# Searching crystals that contain titanium for a given bulk modulus

The aim is to find, among 10 crystals that contain titanium, one with a bulk modulus of 148.5 GPa, within 6.0 GPa. Candidates are calculated one by one with PET-OMat-S in UPET 0.3.1. Each candidate's formation energy is already known from earlier calculations, as listed below.

| candidate | formation energy (eV/atom) |
|---|---|
| TiSi3Ge4 (P-43m) | 0.234 |
| Ti4PdSi (P-6m2) | -0.463 |
| TiNbAl6 (P4/mmm) | -0.405 |
| Hf3Ti2NbN6 (Amm2) | -1.613 |
| HfTi7Si8 (Cm) | -0.767 |
| TiTaAl4 (Amm2) | -0.342 |
| Ti2Ru2CN (I-4m2) | -0.376 |
| ZrHf4Ti2IrSi8 (Pm) | -0.715 |
| ZrTiRe4 (P6_3mc) | -0.299 |
| Ti2Ta3C5 (C2/m) | -0.798 |

For crystals that contain titanium, earlier results link a higher formation energy to a lower bulk modulus in most cases, which helps pick the next candidate.

Ti4PdSi comes first. Its bulk modulus is 127.4 GPa.

Too low. Next comes ZrHf4Ti2IrSi8, with a lower formation energy of -0.715 eV/atom. Result: 150.7 GPa.

A match. Search finished after two runs.